The strain along [001] under uniaxial stress is varied until the volume per atom of Al2InSb3 (Cm) equals 31.56 Å³ to within 0.03 Å³. Each run is a calculation with r2SCAN+D3(BJ)-ATM in the unnamed plane-wave code. Runs can be carried out at 0, +1.5, +3 and +4.5 % only.

The search begins at 0 %, where the result is 30.87 Å³.

At this stage the result is too low. It is known that stretching a crystal usually gives it more volume. The search therefore moves to +1.5 %, where the calculated value is 31.09 Å³.

A linear estimate based on the last two results places the target near +4.7 %. The run is made at the closest available setting, +4.5 %, and yields 31.55 Å³.

This is sufficiently close to 31.56 Å³, and the search concludes at this point.